I want the strain along [110] under uniaxial stress that brings the effective hole mass of MgSiP2 (I-42d) to 0.372 mₑ, within 0.001 mₑ, and I find it through r2SCAN calculations in VASP 6.6.1. In this workflow I am limited to the settings -4.5, -3, -1.5 and 0 %.

The run at −1.5 % comes first and gives 0.375 mₑ. Since the result is too high and one point does not show the direction, I add a run at −3 %. It yields 0.392 mₑ. That moved away from the target. I turn around and try 0 %, which gives 0.370 mₑ. The search ends without a match. The target of 0.372 mₑ lies between the results for −1.5 % and 0 %, two neighbouring settings, but neither result is within the tolerance. The closest is 0 %, with 0.370 mₑ. A straight line between the two results reaches the target at about −0.6 %.